The question is simple: for which share of Cr replaced by Fe does the net spin moment per atom of Cr3InCl4O4 (single layer) come to 0.90 μB, within a margin of 0.03 μB? Calculations with HSE03 in the unnamed code supply the answer. The structures used here come from an earlier relaxation with PBE, a different method from the one used for the values. The choice is limited, as the calculations can be carried out only at 0, 33.3, 66.7 and 100 %.

The opening run is made at 66.7 % and returns 1.08 μB. So far the value is too high, and with a single run there is no telling which direction helps. At 100 %, the second run gives 1.25 μB. If the last two results are joined by a straight line, the target lies at about 31 %. The nearest setting available, 33.3 %, gives 0.92 μB. The result is within the tolerance, so the search finishes after three runs.